Locating the target bulk modulus in a screen of crystals that contain indium

The task is to find, among 12 crystals that contain indium, one with a bulk modulus of 53.3 GPa within 4.0 GPa. The bulk modulus is calculated with MACE-MPA-0 in MACE, candidate by candidate.

Earlier calculations have already provided the volume per atom of every candidate:

\begin{tabular}{lrr}
\hline
candidate & structure & volume per atom (Å³) \\
\hline
ScInSiGeO7 & P1 & 12.68 \\
Al2InAsP2 & Cm & 23.32 \\
InAlN2 & P3m1 & 13.15 \\
Al2Ga2In4Sb3As5 & Amm2 & 28.77 \\
In2CoNi & P4/mmm & 15.44 \\
Sc6In2O & Fm-3m & 20.43 \\
GaInAsP & Pmm2 & 25.08 \\
Sc2InN3 & I4/mmm & 12.02 \\
AlIn2SbP2 & Imm2 & 27.34 \\
Al5InAsN5 & P3m1 & 13.02 \\
In2NiCuAg4 & Pmm2 & 17.18 \\
LiInSe & P4/mmm & 26.35 \\
\hline
\end{tabular}

For crystals that contain indium, earlier results link a larger volume per atom mostly to a lower bulk modulus. The next candidate is chosen accordingly.

Starting with GaInAsP, we obtain a bulk modulus of 63.9 GPa.

This is too high, so next is a crystal with a larger volume per atom: AlIn2SbP2, with 27.34 Å³. It gives 62.2 GPa.

The result is above the target, so the next candidate has a larger volume per atom. Al2Ga2In4Sb3As5, at 28.77 Å³, gives 51.2 GPa.

With the target, 53.3 GPa, met, this is the crystal sought. The search ends after three runs.